Which of the crystals that contain titanium has the wanted density

Among 13 crystals that contain titanium, we look for a density of 4.5 g/cm³ within 0.3 g/cm³. Candidates are run one after another, with PET-OMAD-S in UPET 0.3.1. The mean atomic mass of each candidate is already known:

```
candidate           mean atomic mass (u)
ZrTi (P-3m1)                       69.55
Ba3ZrTi2O9 (Amm2)                  49.53
Ti3CN2 (I4/mmm)                    30.60
TiTa2NbN4 (P2/m)                   69.84
MgTiO3 (P4mm)                      24.03
TiZnPd2 (Heusler)                  81.52
Ti2O3 (R-3c)                       28.75
Ti2TaNbN4 (P2/m)                   53.20
Ba2TiNbSe6 (P-3m1)                 88.93
Ti2TaAl2W3 (C2)                   110.27
Hf3Ti2NbN6 (C2/m)                  67.35
TiSiC (I-4m2)                      29.32
Ti2TaAl5 (Pmm2)                    51.45
```

In crystals that contain titanium, a higher density mostly goes with a higher mean atomic mass, according to earlier results. This guides the search.

The first candidate is MgTiO3. Its density comes out as 3.3 g/cm³.

That falls short. A higher mean atomic mass should help, so we take Ti3CN2 with 30.60 u. It yields 5.4 g/cm³.

The linear estimate is a mean atomic mass of about 27.78 u. The closest remaining candidate is Ti2O3, at 28.75 u, which gives 4.7 g/cm³.

That is the crystal we were after. The search ends.